The aim is to find, among 9 crystals that contain yttrium, one with a maximum zone-centre phonon frequency without LO shift of 219 cm⁻¹ (tolerance 20 cm⁻¹). Each candidate is calculated in turn with MACE-MPA-0 in MACE.

For reference, here is the volume per atom of every candidate, taken from earlier calculations:

```
candidate     structure  volume per atom (Å³)
YSc2In2N5          Imm2                  12.8
Y2ScAlO6         P4/mmm                  11.6
CeYO3              P3m1                  14.7
Y2MnSe4          spinel                  28.3
Y2GaInN4             Pm                  16.2
Lu4Y2O9              R3                  13.1
Y2In3N5            R-3m                  13.8
GdYN2            P4/mmm                  15.2
YHF        half-Heusler                  13.7
```

The choice is guided by earlier results for crystals that contain yttrium, where a larger volume per atom mostly came with a lower maximum zone-centre phonon frequency without LO shift.

YSc2In2N5 first: 560 cm⁻¹. Too high. Moving to a larger volume per atom, I ran GdYN2 (volume per atom 15.2 Å³) and got 419 cm⁻¹. The result is too high. Y2GaInN4, whose volume per atom is 16.2 Å³ and so larger, gives 582 cm⁻¹. Contrary to the rule of thumb, Y2GaInN4 lands further from the target, so more than volume per atom matters. Since the value is too high, a larger volume per atom is needed. Y2MnSe4, with 28.3 Å³, gives 228 cm⁻¹. That is close enough to 219 cm⁻¹ to be within the tolerance, so this crystal is the one sought.